**Finding the biaxial strain in the (001) plane at which YScSi2O7 (C2) has the desired density**

To find the biaxial strain in the (001) plane at which YScSi2O7 (C2) has a density of 3.60 g/cm³ (within 0.01 g/cm³), I ran PBE calculations in VASP. Only -1.5, -0.75, 0, +0.75 and +1.5 % are available as settings for the runs.

Starting at +0.75 %, the result is 3.63 g/cm³. So far the value is too high. The next setting follows from the fact that stretching a crystal usually lowers its density, which points to +1.5 %. Its result is 3.60 g/cm³. That result is within the tolerance of the target, which ends the search.